**A search over crystals that contain sulfur for a chosen value of minimum direct gap**

The question is which of 8 crystals that contain sulfur reaches a minimum direct gap of 1.5 eV, within 0.1 eV. We answer it by calculating one candidate after the other with LDA in GPAW. We did not relax the structures with the same method: that step had already been done with PBEsol.

The following table gives the mean atomic mass of all candidates, known before the search begins.

```
candidate            mean atomic mass (u)
MgSO4 (Cmcm)                         20.1
TiS2 (I-42d)                         37.3
CdSO4 (Pmn2_1)                       34.7
Li2S (antifluorite)                  15.3
ZrSn3S8 (R-3m)                       58.7
Mg2ZnS3 (P-3m1)                      35.0
ZnSnSeS (R3m)                        73.8
MgHg2S3 (I-4m2)                      86.9
```

For crystals that contain sulfur, earlier results suggest that mean atomic mass and minimum direct gap mostly move in opposite directions. A candidate with a higher mean atomic mass is therefore likely to have a smaller minimum direct gap, and we choose accordingly.

1. First we calculate Li2S and find 4.2 eV.
2. This is too high, so we turn to a crystal with a higher mean atomic mass: ZrSn3S8, whose mean atomic mass is 58.7 u. It gives 0.5 eV.
3. The value lies below the target. Moving to a lower mean atomic mass, we calculate Mg2ZnS3, whose mean atomic mass is 35.0 u, and get 2.0 eV.
4. Joining the last two results by a straight line, we expect the target at a mean atomic mass near 42.9 u. The closest remaining candidate is TiS2 (37.3 u), which gives 1.7 eV.

With four runs completed, the search has found nothing, and it is worth seeing why it stops. The rule guiding the search, applied to the results so far, calls for a mean atomic mass between 37.3 u and 58.7 u when aiming at 1.5 eV. No untried candidate falls between those values. The closest we came was 1.7 eV, for TiS2.